The aim is a phonon-limited resistivity at 300 K of 6.6 μΩ cm for LaB6 (Pm-3m), with a tolerance of 0.1 μΩ cm. The required pressure is located by a series of r2SCAN calculations in the unnamed code. The settings considered here are restricted to 0, 2.5, 5 and 10 GPa.

Starting at 0 GPa, the calculation gives 7.2 μΩ cm. Since the result at the outermost setting already exceeded the target, only settings on one side were left. The calculation was then repeated with 2.5 GPa, which gave 6.7 μΩ cm. This lies within the tolerance, and the search was concluded after two runs.